Screening of films that contain gallium by electron affinity

Of 12 films that contain gallium, the one whose electron affinity equals 3.271 eV to within 0.040 eV is to be identified. Calculations are done singly, with PBEsol using VASP. The band gap of each candidate is known from earlier calculations and is listed below.

```
candidate          crystal structure                    film  band gap (eV)
Al4GaSb3P2(11-20)                R3m                   8.3 Å            0.7
Y2AlGaN4(010)                     Cm                   8.7 Å            1.4
AlGa4As4P(010)                    Cm                   4.0 Å            1.6
Ga2CS(11-20)                     R3m                   7.0 Å            1.1
Ga2In3Sb5(100)                    C2                  20.1 Å            0.5
Ga2InSb3(100)                  I-4m2                   8.9 Å            0.5
SrAlGaSe4(101)                P4/nbm                   4.8 Å            2.3
Ga3Sb2As(11-20)                 P3m1                   4.2 Å            1.1
GaIn2Sb3(010)                   Imm2                  13.5 Å            0.3
Al2Ga2P3Cl3(100)                   –  10 Å, P at the surface            1.3
Ga2SbP(11-20)                   P3m1                   6.1 Å            0.3
Ga4Sb2AsP(11-20)                   –   8 Å, P at the surface            0.8
```

Among films that contain gallium, a larger band gap has in earlier results mostly gone with a smaller electron affinity, and the selection is made accordingly. For Ga2CS(11-20), the first candidate, the calculation gave 4.140 eV. The result exceeds the target. The next candidate is therefore AlGa4As4P(010), whose band gap is larger at 1.6 eV. Its result was 3.755 eV. A linear estimate from the last two results placed the target at a band gap of about 2.2 eV. The nearest candidate left was SrAlGaSe4(101) (2.3 eV), which gave 3.275 eV. This identifies the crystal in question, and no further candidates were examined.